**Picking one of the crystals that contain mercury by its longitudinal speed of sound**

Which of 8 crystals that contain mercury has a longitudinal speed of sound of 2.91 km/s, within 0.05 km/s? We calculate the longitudinal speed of sound with PET-OMat-S+D3(BJ) in UPET, one candidate at a time.

Here is the mean atomic mass of each candidate. These values are already known.

| candidate | structure | mean atomic mass (u) |
|---|---|---|
| Mg2CdHgSeS3 | Amm2 | 67 |
| HgCdTe2 | P3m1 | 142 |
| Cd3HgTeSe2S | Cm | 107 |
| Zn3HgSe4 | P3m1 | 89 |
| Hg5TeSe4 | I-4m2 | 145 |
| Zn4Be2Cd3Hg3S12 | Cm | 67 |
| MnHgTe2 | Cm | 128 |
| Hg4Te3Se | P3m1 | 158 |

Earlier results for crystals that contain mercury show that those with a higher mean atomic mass mostly have a lower longitudinal speed of sound. We use this to guide the choice.

First candidate: Zn4Be2Cd3Hg3S12. Its longitudinal speed of sound is 4.28 km/s. Too high. The next candidate should have a higher mean atomic mass. We choose Hg5TeSe4, whose mean atomic mass is 145 u, and get 2.85 km/s. A straight line through the last two results puts the target at a mean atomic mass of about 142 u. Of the crystals left, HgCdTe2 comes nearest, at 142 u. It gives 2.91 km/s. This is the crystal we were looking for.